**Finding the biaxial strain in the (001) plane that brings FeSe (Cmme) to a chosen maximum atomic spin moment**

To find where the maximum atomic spin moment of FeSe (Cmme) comes to 1.45 μB, within 0.01 μB, we vary the biaxial strain in the (001) plane and calculate each setting with rev-vdW-DF2 in VASP. Only the settings 0, +0.5, +1 and +1.5 % are available for calculation.

At 0 %, the calculation returns 1.36 μB. The search starts at an extreme setting, and the value there is too low. That leaves only one direction to go. Setting +1 % comes next and yields 1.41 μB. A linear estimate from the last two results points to about +1.80 %. We run the closest setting, +1.5 %, and get 1.45 μB. The value falls inside the tolerance around the target, which ends the search after three runs.